Among 15 films with (001) faces that contain oxygen, one is sought whose electron affinity lies within 0.2 eV of 5.5 eV. Each candidate is calculated in turn with LDA in Quantum ESPRESSO.

Values of mean nearest-neighbour distance from earlier calculations are given for all candidates in the table below.

```
candidate     crystal structure                    film  mean nearest-neighbour distance (Å)
LaTaO4(001)              P2_1/c                   7.6 Å                                 1.97
MgZnO2(001)                   –  8 Å, Zn at the surface                                 2.08
Ti3S2O4(001)                  –   9 Å, S at the surface                                 1.91
AlGaO3(001)                C2/m                  11.0 Å                                 1.83
WPbO4(001)               I4_1/a                   8.7 Å                                 1.91
AgTcO4(001)              I4_1/a                  11.1 Å                                 1.84
MgCdO2(001)                   –  8 Å, Cd at the surface                                 2.09
Ti3O5(001)                 Cmcm                   4.9 Å                                 1.84
ZrO2(001)                P2_1/c                  10.3 Å                                 2.01
ZrSO(001)                 P2_13                  11.3 Å                                 2.17
SiO2(001)              P4_12_12                   5.1 Å                                 1.56
Al2O3(001)                 C2/m                  10.9 Å                                 1.75
TaNO(001)                P2_1/c                  10.1 Å                                 1.96
TiO2(001)              P4_2/mnm                   7.3 Å                                 1.85
MgO(001)              rock salt                   8.3 Å                                 2.07
```

For films with (001) faces that contain oxygen, previous results show that the electron affinity is mostly smaller where the mean nearest-neighbour distance is larger. The next candidate is chosen with this in mind. The search starts with MgCdO2(001), which gives 3.0 eV. Since the value lies below the target, AlGaO3(001) is chosen for its smaller mean nearest-neighbour distance of 1.83 Å. Its result is 5.5 eV. This crystal is therefore the one sought, and no further candidates are examined.